Calculations with UPET at the PET-MAD-S 1.6 level are used to find the pressure at which ZrHfTi2Si8 (Cm) has a lattice parameter b of 7.125 Å ± 0.005 Å. Calculations are available only at 0, 2, 4, 6 and 8 GPa.

The search starts at 0 GPa, which gives 7.196 Å.

The current value is too high. Since pressure usually shortens the lattice parameters, the next setting is 2 GPa, which gives 7.167 Å.

A linear estimate based on the last two runs gives 4.9 GPa. The closest available setting is 4 GPa. It yields 7.140 Å.

From the last two points, a straight line predicts the target at about 5.1 GPa. Running at 6 GPa, the nearest available value, gives 7.114 Å.

Between 4 GPa and 6 GPa, which are neighbours in the set of settings, the result crosses 7.125 Å without coming within the tolerance. Closest: 6 GPa, 7.114 Å. Estimated position of 7.125 Å by linear interpolation: about 5.2 GPa.